For Si2GeSn (Pmm2), I determine with GFN1-xTB calculations in tblite the biaxial strain in the (001) plane at which the maximum zone-centre phonon frequency without LO shift comes to 444.43 cm⁻¹ within 2.00 cm⁻¹. Only the settings 0, +1.5, +3 and +4.5 % could be computed, so the answer has to be chosen from among them.

At 0 %, the first calculation yields 457.73 cm⁻¹.

I began at an extreme of the setting range and obtained a value above the target. That left settings on one side only, and I continued with +1.5 %, which yielded 445.72 cm⁻¹.

The result agrees with 444.43 cm⁻¹ within the tolerance, which concluded the search. In total I made two runs.